### Searching films with (110) faces for a target electron affinity

Which of 9 films with (110) faces has an electron affinity of 3.66 eV, within 0.07 eV? Candidates are calculated one at a time with PBEsol using GPAW.

Earlier calculations give the band gap for every candidate. They are listed here.

| candidate | crystal structure | film | band gap (eV) |
|---|---|---|---|
| CuI(110) | zinc blende | 4.2 Å | 1.9 |
| InP(110) | zinc blende | 4.2 Å | 1.7 |
| KCl(110) | CsCl type | 13.2 Å | 4.4 |
| Nb2O5(110) | C2/m | 11.0 Å | 2.4 |
| LiInSe2(110) | I-42d | 8.4 Å | 1.8 |
| Cs2PtBr6(110) | Fm-3m | 3.8 Å | 1.8 |
| Cs2SnI4Br2(110) | Imm2 | 13.2 Å | 0.5 |
| Sn4Pb2Te3Se3(110) | P2/m | 7.6 Å | 0.5 |
| LiGaSe2(110) | I-42d | 4.2 Å | 2.6 |

Earlier results for films with (110) faces show a trend. Those with a larger band gap mostly have a smaller electron affinity. This trend guides the choice of candidates.

For CuI(110), the first candidate, the electron affinity is 2.65 eV.

The value falls short of the target. The search moves to a smaller band gap. Cs2SnI4Br2(110) has 0.5 eV and gives 5.16 eV.

The linear estimate for the band gap is about 1.3 eV. Of the remaining crystals, InP(110) is closest, at 1.7 eV. The value is 3.70 eV.

The result is within the tolerance of the target. This crystal is the answer, found after three runs.